**Finding a given maximum zone-centre phonon frequency without LO shift among crystals of space group R3**

Calculations with PET-MAD-S 1.6 in UPET 0.3.1 are used, one candidate at a time, to find which of 12 crystals of space group R3 reaches a maximum zone-centre phonon frequency without LO shift of 590 cm⁻¹, allowing 20 cm⁻¹.

Earlier calculations have already provided the volume per atom of every candidate, summarised in the table that follows.

```
candidate    volume per atom (Å³)
Li2HfWS6                   19.251
K6NbVSe8                   31.879
MgCdPb2O6                  13.086
Hf3Ge3N8                   13.260
Ga2In2N3F3                 13.617
GeSn6C5                    17.805
Ga2In2As3F3                22.211
Al3Pd4Pb                   15.951
Au4SnSb                    20.587
Ga2In2P3F3                 20.527
Ga7As3P4                   21.290
Hf3Si3N8                   11.582
```

For crystals of space group R3, earlier calculations indicate that where the volume per atom is larger, the maximum zone-centre phonon frequency without LO shift is mostly lower. This trend steers the search. The search opens with Hf3Ge3N8, for which the result is 836 cm⁻¹. Since the result lies above the target, the next candidate should have a larger volume per atom. The crystal Li2HfWS6, with 19.251 Å³, gives 460 cm⁻¹. By a linear estimate from the last two results, the target corresponds to a volume per atom near 17.180 Å³. The closest remaining candidate is GeSn6C5 (17.805 Å³), which yields 597 cm⁻¹. This result lies within the tolerance, and the crystal is the one sought.